The biaxial strain in the (001) plane that gives MgZn2O3 (C2/m) a chosen density

The density of MgZn2O3 (C2/m) should come to 6.23 g/cm³, within 0.01 g/cm³. The biaxial strain in the (001) plane that achieves this is sought with rigid-ion Morse in LAMMPS 22 Jul 2025. The available settings are -1.5, -0.75, 0, +0.75 and +1.5 %, and nothing in between can be run.

Starting at 0 % yields 6.10 g/cm³. Because stretching a crystal usually lowers its density, a value that is too low calls for a move toward -1.5 %. There the result is 6.23 g/cm³. This lies within the tolerance. Done in two runs.